For GeSnO4 (P2_1/c) we are looking for the biaxial strain in the (001) plane that gives a minimum direct gap of 2.53 eV, with a tolerance of 0.02 eV. The calculations use HSE06@PBE in GPAW. These calculations use structures that were relaxed with a different method, PBE. The list of possible settings is short: -0.8, 0, +0.8 and +1.6 %. Nothing outside that list can be run.

The first run is at +0.8 %, and it gives 2.39 eV.

That falls short of the target. Since one run can't show the direction, we also try 0 %, which gives 2.47 eV.

From the last two runs, a linear estimate says about -0.60 %. We go to -0.8 %, as close as we can get, and the result is 2.56 eV.

The settings -0.8 % and 0 % are next to each other, and the target of 2.53 eV falls between their results. Neither is close enough. The better of the two is -0.8 %, giving 2.56 eV. If we join the two results with a straight line, it reaches the target at about -0.53 %.